Searching among crystals of space group P4/mmm that contain chlorine for a given formation energy

This search runs through 8 crystals of space group P4/mmm that contain chlorine to find a formation energy of -1.501 eV/atom, allowing 0.020 eV/atom. Calculations with PBEsol in CP2K 2026.2 are done for one crystal at a time.

Values of the volume per atom from earlier calculations are given below for all candidates.

```json
[
  {"candidate": "CsSnBrCl2", "volume per atom (Å³)": 36.61},
  {"candidate": "CsTiI2Cl", "volume per atom (Å³)": 33.78},
  {"candidate": "Ca6AsPCl6", "volume per atom (Å³)": 26.20},
  {"candidate": "SrMgCl4", "volume per atom (Å³)": 24.38},
  {"candidate": "Ca6BiPCl6", "volume per atom (Å³)": 28.23},
  {"candidate": "Ca6SbPCl6", "volume per atom (Å³)": 27.69},
  {"candidate": "CsTiICl2", "volume per atom (Å³)": 29.86},
  {"candidate": "Cs2SnPbCl6", "volume per atom (Å³)": 35.57}
]
```

Previous results for crystals of space group P4/mmm that contain chlorine relate the two properties. Those with a larger volume per atom mostly have a higher formation energy, and this directs the choice. The first candidate is CsTiI2Cl. Its formation energy comes out as -1.357 eV/atom. Since the value is too high, the search moves to a smaller volume per atom. CsTiICl2, with 29.86 Å³, gives -1.506 eV/atom. The search is complete. This crystal is the one that was looked for.